We look for a crystal with a minimum direct gap of 1.62 eV, give or take 0.10 eV, among 13 crystals that contain zinc. The calculations use HSE06@PBE in GPAW and are done for one candidate at a time. The structures were not relaxed with the same method: that step was done earlier with r2SCAN. The table below lists the candidates with their mean atomic mass, which is already known.

```
candidate   structure  mean atomic mass (u)
CsLiZnF4       P4/mmm                    40
Zn4TeSe2S          Cm                    72
Ca2ZnP2        I4/mmm                    41
Zn5HgTe6           Cm                   108
Na2HfZnO4        C2/m                    44
Zn2SnO4          Imma                    45
ZnPb2O3          C2/m                    88
Zn2PbTe2Se         Cm                   112
Zn4Te3S            Cm                    85
MgZnO2          P-6m2                    30
ZnAg2GeS4       I-42m                    60
MgZnGe2O6          Cm                    33
Mg2Zn2SeS3       P3m1                    44
```

Earlier calculations on crystals that contain zinc show that the minimum direct gap mostly decreases as the mean atomic mass increases. This rule, which we apply only to crystals that contain zinc, guides the choice. We start with Zn2PbTe2Se. The calculation gives 1.38 eV. The value falls short, which points to a crystal with a lower mean atomic mass. For ZnPb2O3 (mean atomic mass 88 u) the calculation yields 3.06 eV. Drawing a straight line through the last two points, we expect the target near a mean atomic mass of 109 u. The closest remaining candidate is Zn5HgTe6, at 108 u, which yields 1.64 eV. The result fits the target of 1.62 eV, so this is the crystal we wanted. In all, the search took three runs.